## Finding the share of Mn replaced by Fe that gives Mn3Co2Ni7 (P2/m) a chosen maximum atomic spin moment

For Mn3Co2Ni7 (P2/m), we look for the share of Mn replaced by Fe at which the maximum atomic spin moment equals 3.529 μB within 0.030 μB. Each run uses r2SCAN in VASP. We can run the calculation only at 0, 33.3, 66.7 and 100 %.

The first run, at 100 %, gives 3.073 μB.

An extreme setting starts the search, and its result falls short of the target. This leaves candidates on one side only. Among them, 66.7 % comes next and gives 3.524 μB. Here the result reaches the target of 3.529 μB within the tolerance, and the search ends.